Target: a volume per atom of 16.104 Å³ ± 0.200 Å³, sought among 11 crystals of space group Amm2. Each candidate is a separate PBE calculation in CP2K.

The mean atomic mass of each candidate is already known and is listed below.

| candidate | mean atomic mass (u) |
|---|---|
| NaTaO3 | 50.4 |
| ZrMoSi2Ge2 | 64.8 |
| Ba4Nb2AlFeO12 | 50.5 |
| Zr2AlTlO6 | 51.0 |
| Li2TaNbO6 | 38.4 |
| MgZnGe4O10 | 33.8 |
| Ti3CoPd2Ge3 | 70.4 |
| KLuSn2O6 | 54.7 |
| LaNiC2 | 55.4 |
| WMoO5 | 51.4 |
| ZrTiPdSi3 | 55.0 |

Earlier work on crystals of space group Amm2 suggests that their mean atomic masses and volumes per atom mostly rise together, a higher mean atomic mass going with a larger volume per atom. That guided the selection here.

Starting with KLuSn2O6, the calculated volume per atom is 14.035 Å³. Too low. Moving to a higher mean atomic mass, the search takes ZrMoSi2Ge2, at 64.8 u, which returns 16.081 Å³. As this is close enough to the target of 16.104 Å³, no further crystals were examined.